Which of 17 crystals that contain caesium has a band gap of 6.118 eV, within 0.200 eV? The band gap is calculated with PBE0@PBE in GPAW, one candidate at a time. The crystal structures were relaxed beforehand with r2SCAN. The mean atomic mass is already known for every candidate:

```
candidate                  mean atomic mass (u)
Cs2AgSbBr6 (Fm-3m)                        97.49
Cs2InAgCl6 (Fm-3m)                        70.12
Cs2NaBiCl6 (Fm-3m)                        71.05
Cs2SiF6 (Fm-3m)                           45.32
Cs2SnI4BrCl (I4mm)                       111.94
Cs2PtF6 (Fm-3m)                           63.88
CsNaCl2 (Cmcm)                            56.70
CsPbI3 (cubic perovskite)                144.16
Cs2KInI6 (Fm-3m)                         118.11
CsSnI2Br (P4/mmm)                        117.06
Cs2LiLaBr6 (Fm-3m)                        89.11
Cs2YAgCl6 (Fm-3m)                         67.53
Cs2AgBiCl6 (Fm-3m)                        79.54
Cs3Mg3BrCl8 (Cm)                          55.68
Cs2SnPbBr6 (Fm-3m)                       107.12
Cs2CdSe2O6 (R-3m)                         57.47
CsBaI3 (Pnma)                            130.19
```

Earlier results for crystals that contain caesium show that a higher mean atomic mass mostly goes with a smaller band gap. This guides the choice.

For CsSnI2Br, the first candidate, the band gap comes out as 1.280 eV.

This is too low, so the next candidate has a lower mean atomic mass: CsNaCl2, at 56.70 u. It gives 6.869 eV.

By a linear estimate from the last two results, the target lies near a mean atomic mass of 64.81 u. The closest candidate left is Cs2PtF6 (63.88 u), which yields 5.652 eV.

A linear estimate gives a mean atomic mass of about 61.13 u for the target. Among those left, Cs2CdSe2O6 with 57.47 u is closest, and its value is 5.979 eV.

With this result, the crystal sought is found after four runs.